Finding the strain along [0001] under uniaxial stress that gives Si4SnC5 (R3m) its target density

This memo tracks a search: for Si4SnC5 (R3m), what strain along [0001] under uniaxial stress brings the density to 4.113 g/cm³ within 0.004 g/cm³? Each run uses MACE-MPA-0 in MACE 0.3.16. The choice is restricted to the settings we can actually run, which are -1.6, -0.8, 0, +0.8 and +1.6 %.

We start at +0.8 % and get 4.134 g/cm³. So far the result is too high. We know that stretching a crystal usually lowers its density, so that points to +1.6 % as the next setting. It gives 4.112 g/cm³. Good enough: it is inside the tolerance band around 4.113 g/cm³, so no further runs are needed.